### A target minimum direct gap sought across crystals that contain lead

Out of 13 crystals that contain lead, the search looks for one with a minimum direct gap of 0.9 eV ± 0.1 eV. Each candidate is calculated in turn with r2SCAN in GPAW 26.7.0. The table below lists, for each candidate, the formation energy obtained in earlier calculations.

| candidate | structure | formation energy (eV/atom) |
|---|---|---|
| LaNbPb2O6 | Pmm2 | −2.3915 |
| Mg3Zn2Pb3S8 | C2/m | −1.0039 |
| Pb8Se5S3 | Pmm2 | −0.6702 |
| MgPb2TeSe2 | I4/mmm | −0.7824 |
| SrTi2PbO6 | Fm-3m | −2.9675 |
| CaPbPBr | Pmm2 | −0.9643 |
| Cs2Pb2BrCl5 | I4/mmm | −1.7391 |
| Pb6Te5Se | P-3m1 | −0.5247 |
| Pb3Te2S | I4/mmm | −0.5116 |
| HfTiPb2O6 | P4/mmm | −2.5921 |
| Sr2TiPbO6 | P4/mmm | −2.5969 |
| TiPbN2 | P4/nmm | −0.7283 |
| CdPbTe2 | R3m | −0.3936 |

For crystals that contain lead, earlier results indicate that formation energy and minimum direct gap mostly move in opposite directions. Candidates with a higher formation energy are therefore expected to have a smaller minimum direct gap.

The first candidate is Pb3Te2S, with a minimum direct gap of 0.5 eV. This result is too low. A crystal with a lower formation energy is therefore next. This is Mg3Zn2Pb3S8, with a formation energy of −1.0039 eV/atom. It gives 1.8 eV. A straight line through the last two results puts the target at a formation energy of about −0.6631 eV/atom. Of the remaining candidates, Pb8Se5S3 comes nearest (−0.6702 eV/atom) and gives 0.6 eV. A linear estimate from the last two results places the target near a formation energy of −0.7536 eV/atom. The closest remaining candidate is TiPbN2, at −0.7283 eV/atom, which yields 0.9 eV. As the result falls within the tolerance, this crystal is the one the search was for.